Searching crystals that contain oxygen for a target band gap

Which of 15 crystals that contain oxygen reaches a band gap of 1.27 eV, to within 0.20 eV? Candidates are calculated in turn with WC in GPAW. Before these calculations, the geometries were relaxed with PBE. Each candidate comes with a known mean atomic mass, listed here.

| candidate | structure | mean atomic mass (u) |
|---|---|---|
| YCd4BiO4 | P4/mmm | 81.2 |
| NbBiO4 | Cmmm | 61.0 |
| KSrCO3F | P-6m2 | 29.4 |
| ScAlO3 | C2/m | 24.0 |
| ZrHfO4 | Cmmm | 55.6 |
| Zr3HfO8 | C2/c | 48.3 |
| LuAl2GaO6 | R3 | 39.5 |
| LuVO4 | P2_1 | 48.3 |
| BaMoO4 | I4_1/a | 49.5 |
| SiGeO4 | P2/c | 27.5 |
| Zn3AlGaO6 | Pm | 35.3 |
| Sr2NbBiO6 | P4/mmm | 57.3 |
| Si3SnO8 | C2/m | 27.6 |
| Lu2GaInO6 | P-3m1 | 63.0 |
| ZnO | wurtzite | 40.7 |

The choice is guided by earlier results for crystals that contain oxygen: in these, a higher mean atomic mass mostly comes with a smaller band gap.

First, KSrCO3F is calculated, giving a band gap of 4.21 eV. A value that is too high calls for a higher mean atomic mass, so NbBiO4, whose mean atomic mass is 61.0 u, is calculated next, giving 1.39 eV. With this result the crystal sought is found, and no further candidates are examined.